# Selecting from films with (11-20) faces a crystal of given ionisation energy

This section follows a search among 8 films with (11-20) faces for an ionisation energy of 5.80 eV, within 0.08 eV, in which the candidates are calculated one at a time with PBE in GPAW. All structures had first been relaxed with r2SCAN, and the present calculations were carried out on these relaxed structures.

The table below gives the band gap of every candidate, taken from earlier calculations.

\begin{tabular}{lrrr}
\hline
candidate & crystal structure & film & band gap (eV) \\
\hline
CsCrS2(11-20) & R-3m & 7.3 Å & 0.2 \\
InP(11-20) & wurtzite & 8.4 Å & 1.6 \\
HfSiC2(11-20) & R3m & 9.8 Å & 0.8 \\
ZnCdTe2(11-20) & P3m1 & 8.8 Å & 1.8 \\
MgTe(11-20) & wurtzite & 13.8 Å & 2.6 \\
AlInSbP(11-20) & R3m & 4.3 Å & 1.7 \\
NaYS2(11-20) & R-3m & 7.9 Å & 2.4 \\
GeSnSeS(11-20) & R3m & 4.0 Å & 1.2 \\
\hline
\end{tabular}

Among films with (11-20) faces, a larger band gap has mostly gone together with a higher ionisation energy in earlier results. The search makes use of this tendency. Taking HfSiC2(11-20) as the first candidate, we obtain an ionisation energy of 3.72 eV. As the last result is too low, we move to NaYS2(11-20), whose band gap is larger at 2.4 eV, and obtain 5.00 eV. To raise the result, a crystal with a larger band gap is chosen, namely MgTe(11-20) at 2.6 eV, and it yields 5.89 eV. Taken together, the results so far and the rule that guided the search place the wanted crystal at a band gap between 2.4 eV and 2.6 eV. None of the candidates not yet computed falls within that interval, so the search ends here without a match. The closest result was that of MgTe(11-20), at 5.89 eV.